# Choosing the share of Ge replaced by Si for a set maximum zone-centre vibration frequency in GeO2 (rutile)

The question is which share of Ge replaced by Si brings the maximum zone-centre vibration frequency of GeO2 (rutile) to 908 cm⁻¹ within 5 cm⁻¹. It is answered by runs with PET-OMAD-S in UPET. Results can be obtained at 0, 25, 50, 75 and 100 % only.

The search starts at 0 %. The result is 809 cm⁻¹.

At the extreme setting of the first run, the value is too low. This leaves settings on one side only. The search moves to 50 %. It gives 869 cm⁻¹.

By a straight line through the last two results, the target lies at about 82 %. The nearest setting available is 75 %. There the result is 893 cm⁻¹.

The linear estimate from the last two runs is about 91 %. The next run uses the nearest available setting, 100 %, and gives 911 cm⁻¹.

The target is met at 100 %, with 911 cm⁻¹. That took four runs.